### Pressure and the maximum zone-centre phonon frequency without LO shift of Ti (P6/mmm)

The task is to find the pressure at which Ti (P6/mmm) has a maximum zone-centre phonon frequency without LO shift of 208.3 cm⁻¹, to within 0.8 cm⁻¹. Calculations with PET-OMAD-S, run in UPET 0.3.1, are used for this. The admissible settings are 0, 2, 4 and 8 GPa, and no values between them are computed.

Starting at 0 GPa, the calculation gives 204.0 cm⁻¹. Since the first run sat at the end of the available range and fell short of the target, the remaining candidates all lie on one side. 4 GPa is taken next and yields 212.9 cm⁻¹. A straight line through the last two points puts the target near 1.9 GPa. We run at 2 GPa, the nearest available setting, and obtain 208.8 cm⁻¹. Since this value is within the tolerance, no further run is needed. In total, the search took three runs.